For ScGe2SbTe5 (P3m1), the aim is to locate the biaxial strain in the (0001) plane at which the density equals 5.803 g/cm³ within 0.008 g/cm³. The runs below were done with rVV10 in the unnamed code. Calculations for this entry are available only at -2.4, -1.6, -0.8 and 0 %.

At 0 %, the starting point, the calculation yields 5.744 g/cm³.

So far the result is too low. It is known that stretching a crystal usually lowers its density, so −0.8 % is the natural next step, and it gives 5.799 g/cm³.

With this the result falls inside the tolerance, so no further runs are needed.